Among 10 films that contain magnesium, we look for one with an ionisation energy of 6.0 eV ± 0.1 eV. Candidates are calculated one by one with HSE06 in the unnamed plane-wave code.

Earlier calculations give the band gap of each candidate:

| candidate | crystal structure | film | band gap (eV) |
|---|---|---|---|
| Mg2AlAgS4(100) | I-42m | 14.2 Å | 2.495 |
| MgGeO3(10-11) | R-3 | 4.1 Å | 4.454 |
| MgTe(11-20) | NiAs type | 12.5 Å | 2.377 |
| Mg2Zn2HgSe5(100) | I-4m2 | 8.3 Å | 2.232 |
| La2MgMnO6(11-20) | R-3 | 5.5 Å | 2.950 |
| Mg2V2O7(110) | C2/m | 10.1 Å | 4.620 |
| BaMgF4(010) | Cmc2_1 | 14.6 Å | 8.545 |
| MgHgS2(010) | Cm | 6.2 Å | 2.772 |
| Mg3N2(10-10) | P6_3/mmc | 6.0 Å | 1.368 |
| MgAg2GeTe4(100) | I-42m | 15.8 Å | 0.786 |

Earlier results for films that contain magnesium show that those with a larger band gap mostly have a higher ionisation energy. This guides the choice. The first candidate is La2MgMnO6(11-20), with an ionisation energy of 6.9 eV. The value is too high. Moving to a smaller band gap, we take Mg3N2(10-10), whose band gap is 1.368 eV, and obtain 3.9 eV. A straight line through the two latest results reaches the target at a band gap near 2.475 eV. Mg2AlAgS4(100) has the closest band gap of the remaining crystals, 2.495 eV, and yields 6.9 eV. A linear estimate from the last two results places the target near a band gap of 2.157 eV. The closest candidate left is Mg2Zn2HgSe5(100), at 2.232 eV, which yields 6.1 eV. This crystal is the one that was looked for, so the search ends after four runs.